Our aim was to find a candidate among 9 crystals of space group P4/mmm with an elastic constant C11 within 8 GPa of 80 GPa. The calculations were done one crystal at a time in UPET with PET-OMat-S.

Earlier calculations give us the volume per atom of each candidate, listed in the following table.

| candidate | volume per atom (Å³) |
|---|---|
| TcWO6 | 13.8 |
| Mn2CoNi | 12.0 |
| Zr2CuPt | 18.1 |
| K2HfMoO6 | 13.4 |
| MnFe2Co3 | 11.0 |
| Ce2AlFeO6 | 11.4 |
| FeNi | 11.2 |
| TiNbAl6 | 15.9 |
| CsLaSn2S6 | 25.9 |

Previous results for crystals of space group P4/mmm suggest that the volume per atom and the elastic constant C11 tend to move in opposite directions: a larger volume per atom mostly means a lower elastic constant C11. We let this guide our choice. We started with MnFe2Co3, which gives 277 GPa. This is higher than we want, so we went to Zr2CuPt, whose volume per atom of 18.1 Å³ is larger. We get 161 GPa. The result is too high. CsLaSn2S6, with a volume per atom of 25.9 Å³, is a candidate with a larger volume per atom, and it gives 80 GPa. That is close enough, so this is the one.